# Selection of films with (010) faces by electron affinity

Starting from 14 films with (010) faces, candidates were calculated one by one with r2SCAN in GPAW 26.7.0 to find one with an electron affinity of 3.710 eV, within 0.030 eV. Relaxed structures were taken from prior PBE calculations.

The band gap of each candidate was known from earlier calculations and is listed below.

```
candidate            crystal structure                    film  band gap (eV)
Li2ZrO3(010)                      C2/c                  13.6 Å            3.4
Ga4SbAs2P(010)                      Cm                   4.1 Å            1.7
In4SbAsP2(010)                      Cm                   6.6 Å            0.8
Ga5SbAs4(010)                       Cm                   8.3 Å            1.4
Al2Ga2InAs5(010)                    Cm                   8.2 Å            1.5
Al5Ga5In5As9P6(010)                  –  10 Å, P at the surface            1.1
AlGa2N3(010)                      Imm2                  14.3 Å            2.5
Ga3AlN4(010)                        Cm                   6.4 Å            2.4
GaAlP2(010)                     Pmc2_1                  13.4 Å            1.7
Al2GaAsP2(010)                    Imm2                  17.8 Å            1.3
HfTiS4(010)                         Pc                   6.2 Å            1.5
AlGaInAs3(010)                    Imm2                  10.4 Å            1.1
AlIn4As5(010)                       Cm                   6.5 Å            0.7
Al3GaAs3P(010)                      Cm                   4.0 Å            2.3
```

Earlier results for films with (010) faces showed that those with a larger band gap mostly had a smaller electron affinity. This guided the choice of candidates. First, Al2GaAsP2(010) was calculated, giving 4.237 eV. The value exceeded the target, so the search moved to a larger band gap, taking Ga4SbAs2P(010) (1.7 eV). It gave 3.720 eV. This crystal satisfied the target within the tolerance, and no further candidates were checked.